**Dependence of the lattice parameter c of Te3O4 (Pmmm) on pressure**

For Te3O4 (Pmmm), the pressure that gives a lattice parameter c of 8.67 Å within 0.02 Å is determined with PBE+D3, using CP2K. Calculations can be carried out at 0, 2, 4, 6 and 8 GPa and at no other settings.

The initial calculation is performed at 0 GPa and yields 8.78 Å. The value obtained so far is too high. Since pressure usually shortens the lattice parameters, 4 GPa was run next, and 8.56 Å was obtained. The last two runs, joined by a straight line, point to about 2.0 GPa. The nearest setting that can be used is 2 GPa, where 8.66 Å is found. This lies within the tolerance of the target, and the search is stopped here.

All runs are reported below in the sequence in which they were performed.

```
pressure (GPa),c (Å)
0,8.78
4,8.56
2,8.66
```